# Si11Ge3 (R3m): the strain along [0001] under uniaxial stress required for a prescribed minimum direct gap

The aim was to find the strain along [0001] under uniaxial stress that brings the minimum direct gap of Si11Ge3 (R3m) to 2.40 eV, within a tolerance of 0.01 eV, on the basis of PBE0 calculations carried out in VASP. The crystal structures used in these calculations had previously been relaxed at the PBEsol level. Runs can be carried out only at -1, -0.5, 0, +0.5 and +1 %, with no intermediate settings.

We began at 0 %, which yields 2.44 eV. This is too high, and since a single run does not show which direction to take, a second run was made at +1 %, giving 2.49 eV. The linear estimate based on the last two runs is about −0.80 %, and the closest setting that can be used, −1 %, gives 2.37 eV. According to a linear estimate from the last two runs, the target is reached at about −0.50 %. At −0.5 %, the closest available setting, we find 2.41 eV. This value is within the tolerance, so the search ends after four runs.